At what strain along [001] under uniaxial stress does the volume per atom of CoNi4Si10 (C2/m) come to 12.57 Å³, within 0.01 Å³? Calculations with r2SCAN in VASP provide the answer. I could run the calculations only at the following settings: -3, -2, -1 and 0 %.

The starting point was 0 %, where the value came out as 12.78 Å³. It is known that stretching a crystal usually gives it more volume. Because the current value was too high, this pointed to −1 % as the next setting, and the run there gave 12.70 Å³. The last two runs, joined by a straight line, point to about −2.6 %. I therefore calculated at −3 % and obtained 12.57 Å³. With this value inside the tolerance, I ended the search, having made three runs.